### Searching crystals of space group I4/mmm for a given Fermi velocity

Which of 11 crystals of space group I4/mmm has a Fermi velocity of 2.788 ×10⁵ m/s, within 0.200 ×10⁵ m/s? The Fermi velocity was calculated for one candidate at a time with PBE in VASP. Values of the volume per atom from earlier calculations are available for all candidates and are shown in the table.

```
candidate  volume per atom (Å³)
Ni2PdPt                    13.3
CuIr2                      13.9
AlSn2                      24.4
Ni2Pt                      12.6
TiAl2Ir                    14.8
Zr2Zn                      20.5
InPd3                      16.5
Ag3W                       17.0
ZrNb2                      19.9
VNi2                       11.6
AlCo2Ni                    11.4
```

Among crystals of space group I4/mmm, a larger volume per atom has in earlier results mostly gone together with a higher Fermi velocity, and the search makes use of this.

Starting with AlCo2Ni, the result is 2.232 ×10⁵ m/s.

To raise the result, a candidate with a larger volume per atom is needed. VNi2, at 11.6 Å³, gives 2.307 ×10⁵ m/s.

As the result falls short of the target, the search moves to a larger volume per atom. The next candidate, Ni2Pt (12.6 Å³), yields 2.846 ×10⁵ m/s.

This crystal meets the target within the tolerance and is the one sought.